This page records a search for the thickness of a film with (010) faces that brings the electron affinity of CaCl2 (Pnnm) to 2.425 eV (tolerance 0.007 eV), using PBEsol as implemented in SIESTA. The available settings are limited to 9.6, 12.8, 16 and 19.2 Å.

The value obtained at 9.6 Å, the starting point, is 2.285 eV. The value from the first run, taken at an end of the range, was too low. Since the search cannot go further in that direction, it proceeds to 16 Å, where the value is 2.399 eV. The last step went in the right direction but not far enough, so the next run is at 19.2 Å, which gives 2.423 eV. The result is within the tolerance, so no further runs are needed. The search required three runs in total.